**Maximum zone-centre phonon frequency without LO shift of crystals of space group P3m1: screening for a target value**

Task: among 13 crystals of space group P3m1, find one with a maximum zone-centre phonon frequency without LO shift of 681 cm⁻¹ ± 20 cm⁻¹. Candidates are calculated one by one with PBE in the unnamed plane-wave code.

For reference, the bulk modulus of each candidate, known from previous calculations, is tabulated here.

```
candidate,bulk modulus (GPa)
SiPbC2,134
Al2BiAs,49
Ga5In3N8,146
AlGaInAs3,57
InB3N4,246
In4SbP3,51
Zn2Cd4TeS5,53
VSiC2,205
Mg3HgSeS3,51
In2CO,96
AlInSbN,63
Be3Cd3Se5S,55
Si5SnC6,192
```

For crystals of space group P3m1, a higher bulk modulus has mostly been found together with a higher maximum zone-centre phonon frequency without LO shift in earlier results. The next candidate was selected on this basis. For AlInSbN, taken first, the maximum zone-centre phonon frequency without LO shift is found to be 646 cm⁻¹. The value falls short of the target. A higher bulk modulus is chosen, that of In2CO (96 GPa), giving 510 cm⁻¹. Contrary to expectation, In2CO lies further from the target. So the bulk modulus alone does not decide the outcome, and the search goes on. Since the result is too low, Ga5In3N8 follows, its bulk modulus being higher at 146 GPa. It gives 681 cm⁻¹. With this result the search ends, since this crystal is the one being looked for.